This workflow searches for the pressure that brings the lattice parameter a of NiPt2Ge2 (Amm2) to 7.441 Å (tolerance 0.001 Å). Each run is a PBEsol calculation in CP2K. No intermediate settings are available, as runs are limited to 0, 2.5, 5 and 7.5 GPa.

The search begins with a run at 7.5 GPa. The result is 7.453 Å. The first run used a setting at the end of the available range, and its result was too high. Only settings on one side therefore remain, and the next to try is 5 GPa, which gives 7.449 Å. A straight line through the last two runs reaches the target at about 0.0 GPa. The nearest available setting is 0 GPa, which gives 7.441 Å. This meets the target of 7.441 Å within the tolerance, which concludes the search.